Sought: one of 12 crystals of space group R3m with a bulk modulus of 77 GPa, within 6 GPa. Candidates are calculated one at a time with PET-OMAD-S+D3(BJ) in UPET.

The volume per atom of each candidate, known from earlier calculations, is listed below.

| candidate | volume per atom (Å³) |
|---|---|
| Ga6InN7 | 11.7 |
| TiSi3C4 | 10.8 |
| ScSbSe3 | 23.3 |
| Al7Sb2As5 | 23.8 |
| Ga3In2P5 | 21.6 |
| HfSiC2 | 12.8 |
| YAl2InN4 | 10.6 |
| Ga5As4P | 21.5 |
| Ga7Sb2As5 | 23.5 |
| In7Sb2As5 | 29.0 |
| BiSbSe3 | 25.7 |
| BiSbTe2S | 27.9 |

Earlier results for crystals of space group R3m show that a larger volume per atom mostly goes with a lower bulk modulus. This guides the choice of candidates.

In7Sb2As5 is calculated first and gives 55 GPa. The value falls short of the target, so the next candidate has a smaller volume per atom. BiSbSe3, at 25.7 Å³, gives 49 GPa. Against the rule of thumb, BiSbSe3 moved the result away from the target. The volume per atom does not decide alone. With the result below the target, I go to a smaller volume per atom and calculate ScSbSe3 (23.3 Å³). It gives 43 GPa. The rule of thumb fails for ScSbSe3, whose result lies further from the target. The volume per atom is not the only factor. Since the result is below the target, a crystal with a smaller volume per atom is chosen next. This is Ga5As4P, whose volume per atom is 21.5 Å³, and it gives 73 GPa. This meets the target within the tolerance, so the search ends here with this crystal.